The task is to find the biaxial strain in the (0001) plane at which GaInP2 (P3m1) has a band gap of 1.28 eV. A deviation of 0.02 eV is allowed. Each run is a calculation with GLLB-SC, done in GPAW. The structures used here come from an earlier relaxation with r2SCAN. The allowed settings are -1.5, -0.75, 0, +0.75 and +1.5 %. We cannot run a calculation at any other setting.

First, a run at 0 %. This gives 1.35 eV. Too high. With one point we cannot tell which way to move. So we try −1.5 %. The result is 1.48 eV.

By a linear estimate, the target is reached at about +0.81 %. We take +0.75 %, the nearest setting. The run gives 1.27 eV. This meets the target of 1.28 eV within the tolerance. The search took three runs.